Among 12 crystals that contain hafnium, a crystal with a formation energy of −1.727 eV/atom, within 0.100 eV/atom, is sought. The candidates are calculated individually with r2SCAN in VASP 6.6.1.

For each candidate, the volume per atom has already been calculated. These values are as follows.

| candidate | structure | volume per atom (Å³) |
|---|---|---|
| HfTa2N3 | P-3m1 | 10.91 |
| Hf2TiC3 | I4/mmm | 11.77 |
| ZrHfV4 | Pmma | 16.38 |
| KLaHf2O6 | Pmm2 | 13.74 |
| Zr3Hf3AlSn | R-3 | 21.42 |
| Zr2HfCN2 | P-3m1 | 12.25 |
| HfIrAs | half-Heusler | 18.83 |
| HfP2S6 | Fdd2 | 27.42 |
| HfNbCN | R3m | 11.47 |
| HfTiPb2O6 | Fm-3m | 12.96 |
| HfTi2NbN4 | P4/mmm | 10.43 |
| HfTiSe4 | P2_1/m | 22.02 |

In earlier results for crystals that contain hafnium, the volume per atom and the formation energy mostly rise together, so that a larger volume per atom tends to accompany a higher formation energy. This informs the choice of candidate.

HfTa2N3 is calculated first. Its formation energy is −1.321 eV/atom. The value lies above the target. Moving to a smaller volume per atom, the next choice is HfTi2NbN4 (volume per atom: 10.43 Å³), with the result −1.770 eV/atom. With this result inside the tolerance, the crystal is identified and the search stops.